### Matching a target band gap within a set of crystals that contain tin

The aim of this numerical experiment is to find, among 12 crystals that contain tin, one whose band gap is 5.500 eV within 0.200 eV. The band gap is calculated with mTASK in VASP, one candidate at a time. Before these calculations, the crystal structures had been relaxed with HSE06. For every candidate the mean atomic mass is known in advance, and it is given in the table below.

```
candidate  structure  mean atomic mass (u)
ZnSnO3           R3c                  46.4
SrSnO3          Imma                  50.9
SnSiO4          P6_3                  35.1
SiSn           P-3m1                  73.4
ZnSnO3           R-3                  46.4
Ba3SnO4         Amm2                  74.3
Zn2SnO4         Cmmm                  44.8
SnSiO4          P321                  35.1
ZnCdSn2O6         R3                  51.1
CdSnO3           R3c                  55.8
MgSnO3           R-3                  38.2
Cu2ZnSnS4        I-4                  54.9
```

For crystals that contain tin, earlier results indicate that a higher mean atomic mass mostly comes with a smaller band gap, so the next candidate is picked accordingly.

We begin with MgSnO3, and the calculation gives 4.877 eV. Because the last result is too low, we move to SnSiO4 (P6_3), whose mean atomic mass of 35.1 u is lower. The calculation yields 5.511 eV. The search thus ends with SnSiO4 (P6_3), whose value of 5.511 eV meets the target within the tolerance. It took two runs.